The aim is to identify which of 10 crystals of three elements has a transverse speed of sound of 2.415 km/s within 0.040 km/s. Candidates are calculated one after another with PET-OMat-S in UPET 0.3.1.

Below, each candidate is listed with its volume per atom from earlier calculations.

| candidate | volume per atom (Å³) |
|---|---|
| YNiBi (half-Heusler) | 22.753 |
| Fe2CoPd (I4/mmm) | 12.690 |
| TaRuC2 (P4/mmm) | 10.671 |
| Ti8CN7 (Cmmm) | 9.694 |
| InAgSe2 (Amm2) | 29.291 |
| ZrHfCo4 (F-43m) | 13.570 |
| TaMoN (R3m) | 12.803 |
| Li2CuPb (F-43m) | 16.795 |
| Hf3PtSi4 (Pm) | 16.977 |
| AlMo4Se8 (F-43m) | 20.801 |

For crystals of three elements, it is known from earlier results that a larger volume per atom is mostly accompanied by a lower transverse speed of sound. This trend is used to select the next candidate.

1. A first calculation is made for AlMo4Se8, yielding 2.547 km/s.
2. The last result exceeds the target. A candidate with a larger volume per atom is therefore calculated: YNiBi (22.753 Å³), which yields 2.437 km/s.

This is within the tolerance around the target of 2.415 km/s, so this crystal is the one sought. The search is ended after two runs.